At which pressure does the lattice parameter c of In2TeSe (P4/mmm) come to 7.1716 Å, within 0.0200 Å? We answer this with calculations using MACE-MPA-0 in MACE. We restrict the calculations to the settings 0, 1.5, 3 and 6 GPa, since the setup admits no others.

The first run, at 0 GPa, gives 7.6648 Å. So far the value is too high. We know that pressure usually shortens the lattice parameters. The next run therefore uses 1.5 GPa and returns 7.5175 Å. From a linear estimate through the last two points, the target lies at about 5.0 GPa. At the nearest setting, 6 GPa, we find 7.1835 Å. That meets the tolerance, so no further run is needed.